Finding the pressure that gives AlB3N4 (Pmm2) a target minimum direct gap

For AlB3N4 (Pmm2), the minimum direct gap should come to 4.740 eV, within 0.020 eV. Calculations with PBE0@PBE in GPAW determine the pressure needed. The structures used here had first been relaxed with PBE+D3(BJ). Calculations are available only at the following settings: 0, 1, 2, 3 and 4 GPa.

Starting at 3 GPa, the run gives 4.645 eV. This is too low, and one run does not show which way to go. A second run at 4 GPa gives 4.563 eV. Drawing a straight line through the last two results puts the target near 1.8 GPa. At the nearest setting, 2 GPa, the result is 4.744 eV. The result is close enough to the target of 4.740 eV, and the search stops here.